Searching among films with (100) faces for a chosen ionisation energy

The task is to find, among 8 films with (100) faces, one with an ionisation energy of 4.943 eV, give or take 0.100 eV. Candidates are calculated one by one with PBEsol in GPAW. The band gap of every candidate is known from earlier calculations and is listed here.

| candidate | crystal structure | film | band gap (eV) |
|---|---|---|---|
| LiBeAs(100) | P4/nmm | 3.7 Å | 1.42 |
| NaGeNO(100) | Pca2_1 | 5.6 Å | 2.22 |
| SrTiO3(100) | I4/mcm | 8.2 Å | 2.45 |
| AlGa2As2P(100) | I-4m2 | 5.9 Å | 0.21 |
| RbGeCl3(100) | P2_1/m | 21.9 Å | 3.62 |
| CsHF2(100) | I4/mcm | 12.2 Å | 6.40 |
| Cs5Sr2Sb3(100) | I4/mmm | 11.7 Å | 0.19 |
| Li2CdSiO4(100) | C2/m | 4.8 Å | 2.56 |

For films with (100) faces, past results indicate that the band gap and the ionisation energy tend to rise together. A larger band gap therefore points to a higher ionisation energy, which informs the next choice. We start with CsHF2(100), which gives 7.548 eV. The last result is too high. Going to a smaller band gap means Li2CdSiO4(100), with 2.56 eV, and its result is 3.200 eV. From the last two results, the linear estimate is a band gap of about 4.10 eV. RbGeCl3(100) comes nearest among those not yet tried, with 3.62 eV, and gives 5.792 eV. So the search stops short. Taken together with the rule that has guided it, the results so far place the wanted band gap between 2.56 eV and 3.62 eV, and not one of the candidates left to try lies there. Of everything calculated, RbGeCl3(100) came nearest, with 5.792 eV.